Selecting among crystals of four elements by effective electron mass

Which of 9 crystals of four elements has an effective electron mass of 0.35 mₑ, within 0.01 mₑ? We answer this by calculating the effective electron mass of one candidate after another with revPBE in GPAW.

Earlier calculations give the minimum direct gap for every candidate, as listed in the following table.

```
candidate  structure  minimum direct gap (eV)
LuAl2GaO6         R3                    3.604
MgPbSeS          R3m                    1.206
ScAl2GaO6         R3                    4.069
LaAl2BiO6        R32                    2.699
MgPbTeSe         R3m                    0.990
MgZn2SeS2       P3m1                    1.632
YAlGaN3         Imm2                    1.290
Al2GaInO6         R3                    3.006
K2NaYF6        Fm-3m                    6.376
```

Earlier results for crystals of four elements show that those with a larger minimum direct gap mostly have a larger effective electron mass. This guides the choice of candidates. We start with MgZn2SeS2, which gives 0.17 mₑ. Since the result falls short of the target, the next candidate has a larger minimum direct gap. This is ScAl2GaO6 (4.069 eV), which gives 0.42 mₑ. A straight line through the two most recent results meets the target at a minimum direct gap near 3.387 eV. The nearest remaining candidate, LuAl2GaO6 with 3.604 eV, gives 0.35 mₑ. With a result matching 0.35 mₑ, this crystal is the one sought, identified after three runs.